The task is to find, among 12 crystals that contain selenium, one with a band gap within 0.070 eV of 3.531 eV. Each candidate requires a separate DD-RSH-CAM calculation in the unnamed code. Crystal structures were relaxed beforehand with r2SCAN. The mean atomic mass of each candidate, known beforehand, is given in the table.

| candidate | structure | mean atomic mass (u) |
|---|---|---|
| ZnBeTeSe | P1 | 70 |
| AlSe | Pnnm | 53 |
| Zn3BeSeS3 | R3m | 48 |
| TeSeO6 | R-3 | 38 |
| AlAgSe2 | I-42d | 73 |
| ZnBeSe2 | R3m | 58 |
| Zn4SeS3 | Pmm2 | 55 |
| Al2TeSe4 | I4/m | 71 |
| Li2Al2SeS3 | C2 | 30 |
| MgCdSe2 | I-42d | 74 |
| InSe | Pnnm | 97 |
| Zn3Be3Te4Se2 | P1 | 74 |

Among crystals that contain selenium, a higher mean atomic mass has in earlier results mostly gone with a smaller band gap. The choice of candidates follows this rule.

The first candidate is ZnBeTeSe, with a band gap of 2.912 eV. The result falls short of the target. The next candidate has a lower mean atomic mass: Zn4SeS3 (55 u), giving 3.554 eV. The tolerance is met, and this crystal is the one looked for. The search took two runs.